Which of 11 films with (11-20) faces has an electron affinity of 3.495 eV, within 0.080 eV? To answer this, the electron affinity is calculated with r2SCAN in GPAW 26.7.0 for one candidate after another. For each candidate, the band gap has been calculated before. These values are collected in the table below.

```
candidate          crystal structure             film  band gap (eV)
SnPb2Te2Se(11-20)              P-3m1            4.4 Å            1.3
Zn3Te2Se(11-20)                 P3m1            6.4 Å            2.1
SiC(11-20)                  wurtzite  4.6 Å, H-capped            4.1
MgSiO3(11-20)                    R3c            7.3 Å            4.4
B2PN(11-20)                      R3m            8.7 Å            0.6
HgCdTe2(11-20)                  P3m1            6.9 Å            1.8
ZnCdSe2(11-20)                  P3m1            4.1 Å            2.8
Cd2TeS(11-20)                    R3m            6.5 Å            1.9
MgCdSeS(11-20)                  P3m1           12.5 Å            2.4
MgTe(11-20)                 wurtzite           13.8 Å            3.3
ZnGeN2(11-20)                    R3m            6.4 Å            1.0
```

Earlier results for films with (11-20) faces show that those with a larger band gap mostly have a smaller electron affinity. This guides the choice of candidates.

The first candidate is MgSiO3(11-20), and its electron affinity comes out at 2.481 eV. Since the value is too low, the next choice is ZnCdSe2(11-20), with a smaller band gap of 2.8 eV. The result is 3.442 eV. With this result, the search for a crystal near 3.495 eV is complete.